## Finding the biaxial strain in the (110) plane that gives Si (diamond) the wanted density

The goal is a density of 2.193 g/cm³ for Si (diamond), within 0.010 g/cm³. We change the biaxial strain in the (110) plane and calculate the density with AM05, using SIESTA. The available settings are -3, -1.5, 0, +1.5 and +3 %. No other values can be used.

First we calculate at 0 %. This gives 2.302 g/cm³. So far the result is too high. We use a known fact here: stretching a crystal usually lowers its density. This points to +1.5 %, which gives 2.250 g/cm³. From the last two runs, a straight line points to about +3.1 %. We use +3 %, the nearest available setting. The result is 2.199 g/cm³. This is close enough to 2.193 g/cm³. We stop after three runs.